## Finding the biaxial strain in the (0001) plane that gives GaIn3Se2S2 (P3m1) the wanted mean nearest-neighbour distance

Our question is this: which biaxial strain in the (0001) plane brings the mean nearest-neighbour distance of GaIn3Se2S2 (P3m1) to 2.5426 Å, to within 0.0020 Å? To find out, we run calculations with PBE+D3(BJ) in VASP 6.6.1. The available settings are -1.5, 0, +1.5 and +3 %, and runs can only be done at these values.

For a start, we try +3 %, which gives 2.5818 Å. So far the value is too high. Here some physics helps: stretching a crystal usually moves its atoms apart. Following that, we try 0 % and get 2.5554 Å. A straight line through the last two runs reaches the target at about -1.5 %. The nearest setting available is -1.5 %, and it gives 2.5419 Å. This falls within the tolerance, so the search is finished.

Here are all the runs from this walkthrough, shown in the order we ran them.

```
strain (%)  mean nearest-neighbour distance (Å)
3                                        2.5818
0                                        2.5554
-1.5                                     2.5419
```